For GaAl3N4 (P-4m2), the biaxial strain in the (110) plane that gives a maximum zone-centre phonon frequency without LO shift of 825 cm⁻¹, within 1 cm⁻¹, is sought here with PBEsol in VASP 6.6.1. The accessible settings are limited to -3.6, -2.4, -1.2 and 0 %, and no intermediate values can be run.

At -1.2 %, the first run gives 818 cm⁻¹. Too low so far. With only one run the direction is unknown, so -3.6 % is tried next and gives 830 cm⁻¹. A straight line through the last two runs reaches the target at about -2.6 %. The nearest available setting is -2.4 %, which gives 824 cm⁻¹. This is within the tolerance of the target, and the search ends.